To find out at which pressure the volume per atom of BeSnTeC (I2_12_12_1) equals 18.071 Å³ within 0.050 Å³, a series of MACE-MPA-0 runs was made in MACE 0.3.16. The available runs cover 0, 1.5, 3 and 4.5 GPa, and nothing in between or beyond.

The first run, at 0 GPa, gives 19.195 Å³. The value so far is too high. Since pressure lowers the volume per atom, the next setting to try is 1.5 GPa, which gives 18.742 Å³. The last step went the right way but not far enough, so the next run goes further, to 3 GPa. It gives 18.397 Å³. A straight line through the last two runs reaches the target at about 4.4 GPa. The nearest available setting is 4.5 GPa, which gives 18.101 Å³. That is within the tolerance, so the search stops here.